**Finding the right biaxial strain in the (0001) plane for a target mean nearest-neighbour distance of Si3GeSn (R3m)**

At what biaxial strain in the (0001) plane is the mean nearest-neighbour distance of Si3GeSn (R3m) equal to 2.427 Å, within 0.001 Å? We settle this with PBEsol calculations in VASP 6.6.1. Calculations can be done at -1, 0, +1 and +2 % and at no other settings.

Starting at 0 %, we obtain 2.412 Å. We are too low at the moment. Recall that stretching a crystal usually moves its atoms apart. Following that, we try +2 % next, which gives 2.427 Å. That is within the tolerance, so the search ends here after two runs.